The aim here is to find the biaxial strain in the (0001) plane at which the strain normal to the plane of Zn2SeS (P3m1) reaches 0.83 % within 0.20 %, using PET-OMAD-S calculations in UPET. Runs are available at -2.4, -1.2, +1.2 and +2.4 % and at no other settings, which means the setting in question can only be one of these.

The initial run is made at +1.2 % and gives −0.75 %.

It is known that a crystal that is stretched in a plane usually gets thinner across it. With the current value too low, this pointed the search toward −1.2 %, and the run there gave 0.78 %.

This satisfies the tolerance, and the search is complete.